The question addressed here is which biaxial strain in its plane gives V2SeS3 (single layer) a mean nearest-neighbour distance of 2.359 Å, with a tolerance of 0.002 Å. The answer is obtained from PBEsol calculations in VASP 6.6.1. The set of admissible settings is restricted to 0, +1, +2 and +4 %.

At 0 %, the starting point, the calculation returns 2.350 Å.

At this stage the result is too low. It is known that stretching a crystal usually moves its atoms apart. The search therefore moves to +1 %, where the calculated value is 2.358 Å. This is sufficiently close to 2.359 Å, and the search concludes at this point.